### Finding the thickness of a film with (110) faces that gives NbNiSi (half-Heusler) a chosen mean nearest-neighbour distance

Task: find the thickness of a film with (110) faces that gives NbNiSi (half-Heusler) a mean nearest-neighbour distance of 2.388 Å, within 0.002 Å. The answer comes from MACE-MPA-0 calculations done in MACE. The search is limited to the settings 3.9, 5.9, 7.9 and 9.8 Å, since runs are possible there and nowhere else.

Starting at 5.9 Å, the calculation gives 2.383 Å. This is below the target, and one run cannot tell which way to move. A second run at 3.9 Å gives 2.354 Å. The value moved in the wrong direction. A run on the opposite side, at 9.8 Å, gives 2.399 Å. The results at 5.9 Å and 9.8 Å bracket the target. The next run is at 7.9 Å, in between, and gives 2.389 Å. This is within the tolerance. The search is complete.

For reference, the runs described so far are listed below in their original order.

| thickness (Å) | mean nearest-neighbour distance (Å) |
|---|---|
| 5.9 | 2.383 |
| 3.9 | 2.354 |
| 9.8 | 2.399 |
| 7.9 | 2.389 |